### Volume per atom of NiSe (NiAs type) as a function of biaxial strain in the (11-20) plane

This run series determines the biaxial strain in the (11-20) plane at which the volume per atom of NiSe (NiAs type) reaches 15.34 Å³, within 0.02 Å³. Each run is a PET-MAD-S 1.6 calculation in UPET. The available settings are limited to -2, -1, 0, +1 and +2 %.

A first calculation is made at 0 %. It returns 15.11 Å³.

The current value is too low. It is known that stretching a crystal usually gives it more volume. The search therefore moves to +2 %, which gives 15.33 Å³.

The result matches the target of 15.34 Å³ within the tolerance. No further runs are needed.